Finding the share of I replaced by Cl that gives Cs2SnI6 (Fm-3m) the wanted band gap

The question here is at which share of I replaced by Cl the band gap of Cs2SnI6 (Fm-3m) reaches 0.633 eV, within 0.090 eV. I answer it with calculations using PBE in VASP. For reference, the settings that can be run are 0, 33.3, 50, 83.3 and 100 %. Values in between cannot be computed directly.

First run: at 0 %, the value is 0.266 eV. Only one direction is open now. The first run used the setting at the edge of the range and fell short, so the next run uses 33.3 %. Its result is 0.629 eV. The target of 0.633 eV is now met within the tolerance, so the search ends after two runs.